The task is to pick, from 8 crystals of two elements, a crystal whose maximum zone-centre phonon frequency without LO shift is 309.9 cm⁻¹, within 4.0 cm⁻¹. The maximum zone-centre phonon frequency without LO shift is computed with PBE+D3(BJ) in the unnamed plane-wave code, one candidate after another.

Each candidate's mean atomic mass is known beforehand and shown below.

| candidate | structure | mean atomic mass (u) |
|---|---|---|
| TaTe2 | P6_3/mmc | 145.4 |
| InAs | zinc blende | 94.9 |
| Mo4Te3 | R-3m | 109.5 |
| SiTe2 | CdI2 type | 94.4 |
| AuBr | I4_1/amd | 138.4 |
| TiSe2 | CdI2 type | 68.6 |
| Sb2Te3 | R-3m | 125.3 |
| PCl5 | P2_1/c | 34.7 |

Earlier results show that, for crystals of two elements, those with a higher mean atomic mass mostly have a lower maximum zone-centre phonon frequency without LO shift. The choice of candidates follows this.

The first candidate, PCl5, gives 564.6 cm⁻¹. The value is above the target. A crystal with a higher mean atomic mass is needed, so I took Mo4Te3 (mean atomic mass of 109.5 u), and it gives 304.8 cm⁻¹. A linear estimate based on the last two results points to a mean atomic mass of around 108.0 u. I took InAs, whose mean atomic mass of 94.9 u is closest, and got 208.3 cm⁻¹. InAs does not follow the rule of thumb: its result is further from the target. So other factors besides the mean atomic mass play a role. Since the result is too low, I moved to a crystal with a lower mean atomic mass, namely TiSe2 (68.6 u), which gives 310.7 cm⁻¹. This crystal matches the target within tolerance, which ends the search.